Finding the strain along [010] under uniaxial stress that gives Cu2SnS3 (Cc) a wanted mean nearest-neighbour distance

Here we search for the strain along [010] under uniaxial stress that gives Cu2SnS3 (Cc) a mean nearest-neighbour distance of 2.304 Å, within 0.001 Å, using PET-MAD-S 1.6 in UPET 0.3.1. The choice is limited to -3.6, -2.4, -1.2 and 0 %, the only settings at which runs can be made.

The search begins at 0 %, which gives 2.314 Å. The current value is too high. Since stretching a crystal usually moves its atoms apart, we choose -2.4 %, and the result is 2.307 Å.

A straight line through the last two runs reaches the target at about -3.4 %. The nearest available setting is -3.6 %, which gives 2.304 Å. That is close enough to 2.304 Å, so we stop.